**Selecting from crystals that contain tellurium by maximum atomic spin moment**

Calculations with LDA in GPAW 26.7.0 with local orbitals are used to find which of 9 crystals that contain tellurium has a maximum atomic spin moment of 4.202 μB. Candidates are taken one by one, and a deviation of up to 0.050 μB is accepted. The structures were relaxed with a different method, rev-vdW-DF2, before these calculations.

The density of states near the Fermi level of each candidate is known from earlier calculations:

| candidate | DOS within 0.2 eV of the Fermi level (states/eV per atom) |
|---|---|
| TaFeTe4 (P-6m2) | 0.82 |
| HfReTe4 (P3m1) | 0.67 |
| Mo2GePbTe6 (R3) | 0.55 |
| HfVTe2S2 (P2/m) | 0.66 |
| NbReTe4 (P3m1) | 0.79 |
| Mn2Ge2TeSe3 (Pm) | 0.23 |
| ReTe2 (CdI2 type) | 0.88 |
| VGe2SbTe5 (P3m1) | 0.45 |
| V2Ge2Te5 (P-3m1) | 0.88 |

Among crystals that contain tellurium, a higher density of states near the Fermi level mostly goes with a smaller maximum atomic spin moment, according to earlier results. The search uses this as a guide.

The first candidate is VGe2SbTe5. Its maximum atomic spin moment comes out as 1.986 μB. Too low. The search moves to a lower density of states near the Fermi level and takes Mn2Ge2TeSe3 (0.23 states/eV per atom). Its result is 4.192 μB. That matches the target of 4.202 μB, so this is the crystal sought. The search stops here.